Using PET-OMat-S in UPET 0.3.1, the bulk modulus was computed candidate by candidate to find, among 14 crystals of space group I4/mmm, one at 62 GPa within 8 GPa.

Prior calculations supplied the volume per atom for the candidates, which is tabulated as follows.

| candidate | volume per atom (Å³) |
|---|---|
| Nb7Ru | 17.7 |
| Zr7HfN8 | 12.1 |
| Co2NiAg | 12.6 |
| Ni2Cu2Ir | 12.1 |
| Zn4Ni3Cu | 12.2 |
| Ba2HfSe2S2 | 29.3 |
| Ta2Nb3CN4 | 11.1 |
| Zr2HfN3 | 12.0 |
| InCo2Ni | 13.1 |
| K2MgCrF6 | 14.4 |
| Cr2Ga | 12.6 |
| Ba2HfTe4 | 38.9 |
| BaCrSb2 | 31.2 |
| Cr2Al | 12.9 |

Previous results on crystals of space group I4/mmm showed the volume per atom and the bulk modulus mostly moving in opposite directions, those with a larger volume per atom having a lower bulk modulus. This guided the search. For Ni2Cu2Ir, calculated first, the bulk modulus came out as 193 GPa. This result was too high, so a crystal with a larger volume per atom was taken next: Ba2HfSe2S2, with 29.3 Å³, gave 52 GPa. The value lay below the target, and the search moved to a smaller volume per atom. The candidate K2MgCrF6, with a volume per atom of 14.4 Å³, gave 58 GPa. This crystal was therefore identified as the one sought, and the search ended after three runs.